### Setting the density of FeC5O5 (C2/c) by pressure

At which pressure does the density of FeC5O5 (C2/c) reach 2.169 g/cm³, within 0.010 g/cm³? r2SCAN+D3(BJ) calculations in the unnamed code answer this. Only the settings 0, 0.5, 1 and 1.5 GPa can be computed.

The search starts at 1 GPa, which gives 2.120 g/cm³. It is known that pressure raises the density. The value so far is too low, so the search continues with 1.5 GPa, which yields 2.175 g/cm³. At 1.5 GPa, the value of 2.175 g/cm³ meets the target of 2.169 g/cm³. The search took two runs. Exactly 2.169 g/cm³ would follow at about 1.445 GPa, by interpolation between the runs.